### Choosing the biaxial strain in the (0001) plane that gives AlBiO3 (R3m) a wanted density

We want the biaxial strain in the (0001) plane at which AlBiO3 (R3m) has a density of 7.90 g/cm³, give or take 0.03 g/cm³. To find it we run r2SCAN calculations with GPAW 26.7.0. We're limited here, because the only settings available for a run are -1.5, 0, +1.5 and +3 %.

Beginning at 0 %, the result is 8.33 g/cm³. What we have so far is too high. Physics helps here: stretching a crystal usually lowers its density. Following that, the next setting is +3 %, and it gives 7.90 g/cm³. This lands close enough to 7.90 g/cm³, so we are done after two runs.